This entry searches 10 films that contain fluorine for one with an ionisation energy of 9.607 eV, within 0.200 eV. Each candidate is calculated in turn with PBEsol in VASP 6.6.1. The band gap of each candidate comes from earlier calculations and is collected in the following table.

```
candidate        crystal structure                     film  band gap (eV)
YTeF(11-20)                   R-3m                    6.1 Å           1.08
LiAlF4(110)                  P-43m                    8.8 Å           6.61
K2NaF3(110)                      –  11 Å, Na at the surface           4.72
Cs2IF(100)                  P4/mbm                    4.4 Å           2.65
Cs3H3Cl2F4(100)                  –   9 Å, Cl at the surface           4.90
InF3(11-20)                   R-3c                   13.5 Å           2.80
CsScF4(100)                  I-4m2                    8.1 Å           6.35
PbF2(001)               P2_12_12_1                   16.1 Å           4.07
LiInF4(010)                   Pbcn                   11.7 Å           3.20
BaLiTeF(100)                P4/nmm                    8.9 Å           2.03
```

In earlier results for films that contain fluorine, the ones with a larger band gap mostly had a higher ionisation energy as well. This serves as a guide for the search.

A first calculation for BaLiTeF(100) yields an ionisation energy of 3.924 eV.

That is below the target. Next comes LiAlF4(110), with a larger band gap of 6.61 eV, and it gives 9.647 eV.

With 9.647 eV, LiAlF4(110) meets the target of 9.607 eV, after two runs.